**Pressure required for a target lattice parameter c in La2ScGaO6 (P4/mmm)**

The question is which pressure brings the lattice parameter c of La2ScGaO6 (P4/mmm) to 7.6997 Å, within 0.0100 Å. Calculations with LDA in VASP answer it. The available settings are limited to 0, 5, 10 and 20 GPa.

The first run, at 0 GPa, gives 7.7537 Å. Current result: too high. Because pressure usually shortens the lattice parameters, the search moves to 5 GPa. Result: 7.6944 Å. This is within tolerance. The search ends.